## Finding the strain along [010] under uniaxial stress that gives Mo4Te6SeS (Pm) the wanted effective hole mass

Using VASP with r2SCAN+D3(BJ), I searched for the strain along [010] under uniaxial stress at which the effective hole mass of Mo4Te6SeS (Pm) comes to 1.326 mₑ, within 0.008 mₑ. The settings we could run are -1, -0.5, 0, +0.5 and +1 %. Nothing in between was computed.

Starting point 0 %, result 1.351 mₑ. The value is above the target, but one run says nothing about the slope. A second run at −0.5 % gives 1.392 mₑ. A linear estimate gives about +0.30 %. The closest available setting is +0.5 %, with 1.312 mₑ. This search ends without a match. The target, 1.326 mₑ, falls between the results for the neighbouring settings 0 % and +0.5 %, and neither is close enough. +0.5 % comes nearest, with 1.312 mₑ. A linear estimate puts the target at roughly +0.32 %.